This section determines the strain along [010] under uniaxial stress that brings the volume per atom of Sc2GeTe2Se2 (Imm2) to 25.090 Å³ within 0.020 Å³. The calculations use PBEsol in GPAW 26.7.0. We can run the calculation only at -1, -0.5, 0, +0.5 and +1 %.

A first calculation at 0 % returns 25.294 Å³.

The value so far is too high. Since stretching a crystal usually gives it more volume, the next run moves to -0.5 %, which gives 25.194 Å³.

A straight line through the two latest runs meets the target near -1.02 %. The closest setting on offer is -1 %. It returns 25.095 Å³.

With this value inside the tolerance, the search stops. It takes three runs in all.